**Finding the pressure at which Tl3AsS3 (R3m) attains a target band gap**

I searched for the pressure at which the calculated band gap of Tl3AsS3 (R3m) equals 0.63 eV within 0.01 eV. All runs used PBEsol in VASP 6.6.1. Only a fixed set of settings could be run, namely 0, 0.5, 1 and 1.5 GPa.

A first run at 0 GPa resulted in 0.72 eV.

Since the first result, taken at the outermost setting, was too high, only one direction was left to explore. The next run used 0.5 GPa and returned 0.63 eV.

The result meets the target of 0.63 eV within the tolerance, which ended the search after two runs.